This entry looks for a density of 8.0 g/cm³, to within 0.4 g/cm³, among 9 crystals of space group Fm-3m, calculating one candidate at a time with PBE+D3(BJ) in VASP.

Candidates and their known mean atomic mass:

\begin{tabular}{lr}
\hline
candidate & mean atomic mass (u) \\
\hline
BiF3 & 66.5 \\
CsRe3 & 172.9 \\
KRe3 & 149.4 \\
RbRe3 & 161.0 \\
Cs2AgBiBr6 & 106.2 \\
Sn3Se & 108.8 \\
GaSb3 & 108.8 \\
SiH8N2F6 & 10.5 \\
SnTe3 & 125.4 \\
\hline
\end{tabular}

Among crystals of space group Fm-3m, a higher mean atomic mass has mostly gone with a higher density in earlier results, so the choice is made with that in mind. First candidate: CsRe3, with a density of 16.4 g/cm³. Above target, so the next pick is Cs2AgBiBr6, whose mean atomic mass, 106.2 u, is lower. Result: 4.9 g/cm³. A linear estimate from the last two results places the target near a mean atomic mass of 124.2 u. The closest remaining candidate is SnTe3 (125.4 u), which gives 8.0 g/cm³. Close enough to 8.0 g/cm³. This crystal is the one, found after three runs.